The aim is to find the biaxial strain in the (0001) plane at which the minimum direct gap of Si5SnC6 (R3) equals 3.76 eV to within 0.02 eV. Calculations were performed with HSE06@PBE in GPAW. The structures used in these calculations had previously been relaxed with PBEsol. Calculations are available only at -1.6, -0.8, 0, +0.8 and +1.6 %.

The initial calculation at 0 % yields 3.57 eV.

Since the result falls short of the target and one run does not indicate the direction, a second calculation was made at +1.6 %. It yields 3.77 eV.

With this result inside the tolerance, the search is complete. It required two runs.